### Locating a wanted density of states near the Fermi level among crystals that contain indium

We look for the crystal among 10 crystals that contain indium whose density of states near the Fermi level is 0.530 states/eV per atom, within 0.009 states/eV per atom, and calculate the density of states near the Fermi level of one candidate at a time with TPSS in VASP.

The following table reports the volume per atom of each candidate as known from earlier calculations.

| candidate | structure | volume per atom (Å³) |
|---|---|---|
| InAg | CsCl type | 20.55 |
| GaInAsN | P3m1 | 18.95 |
| HfIn3N4 | Pm-3m | 12.92 |
| InP | WC type | 21.73 |
| In4Au3Sn2 | P-3m1 | 24.58 |
| InBi | P4/mmm | 29.36 |
| InNi3N | Pm-3m | 11.41 |
| InAuTeSe | P4mm | 24.76 |
| In2AuSn2 | I4mm | 24.44 |
| In4AsN3 | Pmm2 | 18.58 |

The choice follows a trend from earlier results for crystals that contain indium: those with a larger volume per atom mostly have a higher density of states near the Fermi level. A calculation for GaInAsN, the first candidate, yields 0.369 states/eV per atom. That is too low, so the next candidate has a larger volume per atom: InAuTeSe, at 24.76 Å³. It gives 0.393 states/eV per atom. The value lies below the target, and InBi, with a larger volume per atom of 29.36 Å³, comes next. The calculation yields 0.536 states/eV per atom. The search therefore ends with this crystal, after three runs.